This entry searches 10 crystals that contain nitrogen for one with a transverse speed of sound of 2.704 km/s, allowing 0.090 km/s. I calculate candidates in turn with PET-OMat-S, using UPET 0.3.1.

Here is the mean atomic mass of each candidate, known beforehand.

```
candidate  structure  mean atomic mass (u)
ZrVN2           R-3m                  42.5
AlGa3P2N2       Cmm2                  40.8
Ti2VC2N         I4mm                  30.8
GaIn2As2N         Cm                  77.2
Hf3V2CN4         R3m                  70.5
TaW2CN2         P3m1                  98.1
Al3In2BN6         P1                  33.8
TaNb7N8        P-6m2                  59.0
Zr3Hf2CN4       I4mm                  69.9
Hf2TaWN2        P4mm                 125.0
```

Earlier results for crystals that contain nitrogen show that those with a higher mean atomic mass mostly have a lower transverse speed of sound. This guides the choice of the next candidate.

The first candidate is ZrVN2, and its transverse speed of sound comes out as 4.307 km/s.

That is too high, so the next candidate should have a higher mean atomic mass: GaIn2As2N, with 77.2 u. It gives 2.420 km/s.

The last two results, on a straight line, call for a mean atomic mass near 72.0 u. Hf3V2CN4 comes closest with 70.5 u and gives 3.564 km/s.

Summary after three runs: the search found no crystal. With 2.704 km/s as the target, the search rule and the results in hand place the wanted mean atomic mass between 70.5 u and 77.2 u, and no remaining candidate has a value there. The closest result was 2.420 km/s, for GaIn2As2N.